### Finding a crystal with a wanted mean nearest-neighbour distance among crystals of four elements

Which of 12 crystals of four elements has a mean nearest-neighbour distance of 2.56 Å, within 0.02 Å? To find out, I calculated the mean nearest-neighbour distance of the candidates one at a time with PET-OMat-S in UPET.

The table below lists the mean atomic mass of each candidate, which was known beforehand:

| candidate | mean atomic mass (u) |
|---|---|
| TiAl3Co3W (P-4m2) | 61 |
| La2YTi3O9 (P-3m1) | 44 |
| CoPdSiGe (Pmm2) | 67 |
| Ti3Ga2Pt3B (Amm2) | 98 |
| Ca6BiSbN2 (Fm-3m) | 60 |
| ZrHfTa2Si4 (Pmm2) | 93 |
| MgZnCd2Te4 (P222_1) | 103 |
| AlGaAsP (Pc) | 51 |
| Fe12SnPbBi2 (P-6m2) | 88 |
| AlGa2In3As6 (P3m1) | 80 |
| Na2MgMn3O8 (R-3m) | 26 |
| NbCrMo2N4 (P2/m) | 49 |

Among crystals of four elements, a higher mean atomic mass has mostly gone together with a larger mean nearest-neighbour distance in earlier results, and this guided the search. I began with La2YTi3O9, whose mean nearest-neighbour distance came out as 2.12 Å. The result being too low, the next candidate was Fe12SnPbBi2, which has a higher mean atomic mass (88 u). It gave 2.55 Å. The target is met by Fe12SnPbBi2, at 2.55 Å, after two runs in all.